Using PBE in VASP, we look for the share of Zr replaced by Hf at which Zr3CN2 (I4/mmm) reaches a mean nearest-neighbour distance of 2.278 Å, allowing 0.002 Å either way. The available settings are 0, 33.3, 50, 83.3 and 100 %, and no others can be run.

We start at 33.3 % and get 2.287 Å.
The value is too high, but one run does not show the direction. We try 0 % next and get 2.306 Å.
A linear estimate from the last two runs gives about 49 %. The nearest setting we can use is 50 %, and it gives 2.283 Å.
We are closer but not yet there, so the next run goes further, to 100 %. It gives 2.271 Å.
The last two runs, joined by a straight line, point to about 71 %. So we take 83.3 %, the closest available setting, which gives 2.275 Å.
This search finishes without a setting inside the tolerance. The closest result is 2.275 Å, from 83.3 %. The target of 2.278 Å falls between the results of the neighbouring settings 50 % and 83.3 %, and a straight-line estimate places it near 71 %.